Which of 15 films that contain germanium has an ionisation energy of 4.943 eV, to within 0.100 eV? The ionisation energy is obtained candidate by candidate from PBEsol calculations in SIESTA 5.4.2. Values of band gap for the candidates, obtained in earlier calculations, are collected in the table below.

```
candidate          crystal structure                    film  band gap (eV)
ZnGeO3(11-20)                    R-3                  10.0 Å          1.870
Si3Ge(11-20)                     R3m         5.8 Å, H-capped          1.420
ZnGeAs2(110)                   I-42d                   4.1 Å          1.032
Al4GeO8(001)                    C2/m                   7.6 Å          1.724
SnGeSiC(11-20)                  P3m1                   7.4 Å          0.306
SiGe2Sn(110)                   I-42d         4.1 Å, H-capped          1.975
SiGeSn2(11-20)                   R3m         8.5 Å, H-capped          0.740
Ge3Te2S(010)                      Cm                   8.1 Å          0.748
Ge15As2N18(0001)                   –  8 Å, As at the surface          0.848
Si3GeSn2(100)                   Imm2         6.2 Å, H-capped          1.064
GeO2(0001)                    P3_121                  13.3 Å          3.068
PtGeO3(010)                       Cc                  11.7 Å          0.344
Si4Ge(001)                      C2/m         8.3 Å, H-capped          1.413
GePb2C(11-20)                    R3m                   4.1 Å          0.539
GePb4Te4Se(11-20)                R3m                   6.6 Å          0.543
```

Among films that contain germanium, a larger band gap has in earlier results mostly gone together with a higher ionisation energy, and the selection follows this relation. The search begins with Si3GeSn2(100), whose ionisation energy comes out as 4.545 eV. The value lies below the target. The search therefore moves to Si4Ge(001), with a larger band gap of 1.413 eV, and obtains 4.952 eV. The calculation for Si4Ge(001) gives 4.952 eV, which meets the target of 4.943 eV. The search required two runs.